Progress on finding a wanted minimum direct gap among crystals of three elements

We calculate the minimum direct gap of 8 crystals of three elements one by one with PBE+D3(BJ) in GPAW until one reaches 1.53 eV within 0.10 eV. A relaxation with PBEsol provides the crystal structures for these calculations.

The table below lists the mean atomic mass of each candidate, which is already known.

| candidate | mean atomic mass (u) |
|---|---|
| Zn3P2O8 (P2_1/c) | 30 |
| Ca3BiP (Pm-3m) | 72 |
| Ga5InN6 (Cm) | 46 |
| SiCO4 (C222_1) | 17 |
| ZnGa2O4 (spinel) | 38 |
| NaNO3 (R-3c) | 17 |
| Sn2PbO3 (P2_1/m) | 82 |
| Cu3AuO2 (R-3m) | 70 |

The choice follows a trend from earlier results for crystals of three elements: where the mean atomic mass is higher, the minimum direct gap is mostly smaller.

1. First we calculate SiCO4 and obtain 6.67 eV.
2. To bring the value down, we take Sn2PbO3, a crystal with a higher mean atomic mass of 82 u. The result is 1.58 eV.

This crystal is the one the search looks for, so it ends here.